# Controlling the pressure of Ag (bcc) with the volume per atom

Using the unnamed code with revPBE, we search for the volume per atom at which the pressure of Ag (bcc) equals -4.5 GPa to within 0.6 GPa. For this question, results are available only for 16.402, 18.154, 18.639, 19.385, 20.13 and 20.876 Å³.

A first run at 18.154 Å³ gives a value of 1.9 GPa. The result is too high. Physics helps with the next choice here: a smaller volume means a higher pressure. Following this, we move to 18.639 Å³, which gives -0.3 GPa. By a linear estimate through the last two runs, the target lies near 19.56 Å³. The run at 19.385 Å³, the nearest available setting, gives -2.9 GPa. Fitting a straight line to the last two points, we expect the target at roughly 19.84 Å³. The closest available choice, 20.13 Å³, yields -4.9 GPa. The result is within the tolerance of the target value, so no further runs are needed. In total the search took four runs.

All runs described above are summarised in the next table, in the order in which they were made.

```
volume per atom (Å³),pressure (GPa)
18.154,1.9
18.639,-0.3
19.385,-2.9
20.13,-4.9
```